# Finding the wanted band gap among crystals that contain nitrogen

Among 14 crystals that contain nitrogen, I look for one with a band gap of 0.339 eV, within 0.060 eV, calculating one candidate at a time with PBE in FLEUR. For the structures, I rely on relaxations done with PBEsol before the present calculations. Here is the known mean atomic mass of every candidate.

| candidate | structure | mean atomic mass (u) |
|---|---|---|
| Sc2AlInN4 | R-3m | 36 |
| Y2ScGaN4 | R-3m | 44 |
| Ca3SbN | Pm-3m | 51 |
| Mn6ZnAgN2 | P4/mmm | 53 |
| HfMoCN | P3m1 | 75 |
| Hf3Nb2SiN6 | P-3m1 | 69 |
| YSc5InN7 | Cm | 38 |
| HfNbN | P3m1 | 95 |
| TaMo2CN2 | P3m1 | 69 |
| Y2AlInN4 | P3m1 | 47 |
| Sc2InN3 | P-3m1 | 41 |
| MgSiN2 | R3m | 20 |
| Ga3InN4 | Cm | 48 |
| AlGa2N3 | P-3m1 | 35 |

Among crystals that contain nitrogen, a higher mean atomic mass mostly goes with a smaller band gap, according to earlier results. That guides which candidate I try. I start with Y2AlInN4, which gives 1.202 eV. Too high, so I move to a higher mean atomic mass. HfMoCN has 75 u and comes out at 0.000 eV. That is too low, so I take a crystal with a lower mean atomic mass next: Hf3Nb2SiN6, whose mean atomic mass is 69 u. It gives 0.000 eV. The value is too low. Next is Mn6ZnAgN2, with a lower mean atomic mass of 53 u, and it gives 0.000 eV. Since the result lies below the target, I pick Ga3InN4, whose mean atomic mass is lower at 48 u. It gives 1.035 eV. A linear estimate places the target at a mean atomic mass near 51 u. Among the remaining crystals, Ca3SbN with 51 u is closest. It gives 0.369 eV. That is within the tolerance, so this is the crystal the search was for.